## Finding the pressure that sets the lattice parameter a of CuAg2Sn (Pmn2_1)

Worked exercise: using PBEsol in SIESTA, determine the pressure for which the lattice parameter a of CuAg2Sn (Pmn2_1) equals 4.5281 Å to within 0.0090 Å. The calculations can be carried out only at the following settings: 0, 5, 10, 15 and 20 GPa.

Starting at 0 GPa, the result is 4.6383 Å.
Our value is too high at this stage. Since pressure usually shortens the lattice parameters, the next setting to try is 10 GPa, and it gives 4.5296 Å.
This meets the target of 4.5281 Å within the tolerance, and the search ends after two runs.